The task is to find, among 15 crystals of space group P-3m1 that contain nitrogen, one with an elastic constant C11 of 368 GPa, give or take 10 GPa. Each candidate is calculated in turn with PBEsol in Quantum ESPRESSO.

For each candidate, the formation energy comes from earlier calculations. They are listed below.

```
candidate   formation energy (eV/atom)
Be2CdN2                         −0.512
Li6I3N                          −0.969
Y2InN3                          −1.217
ScIn2N3                         −0.599
YSc2N3                          −1.983
Zr2CN4                          −1.214
Y3Sc2InN6                       −1.580
Hf2TaC2N                        −1.279
Zr2HfCN2                        −1.662
Ti2CN4                          −0.971
Hf2TiC2N                        −1.334
Sc2Al3InN6                      −1.274
Sc2InN3                         −1.328
Al2InN3                         −0.750
Hf2TiN3                         −1.935
```

In earlier results for crystals of space group P-3m1 that contain nitrogen, those with a higher formation energy mostly had a lower elastic constant C11. This rule shapes which candidate comes next.

The first candidate is Hf2TaC2N. Its elastic constant C11 comes out at 551 GPa.

The result is too high. The next pick is Al2InN3, with a higher formation energy of −0.750 eV/atom. It returns 460 GPa.

That is too high, so the next candidate should have a higher formation energy. The choice is Be2CdN2, whose formation energy is −0.512 eV/atom. It gives 340 GPa.

The last two results define a straight line. It reaches the target at a formation energy of roughly −0.568 eV/atom. ScIn2N3, at −0.599 eV/atom, is the nearest candidate left, and it gives 367 GPa.

With 367 GPa, ScIn2N3 is the crystal we were looking for. It took four runs to find it.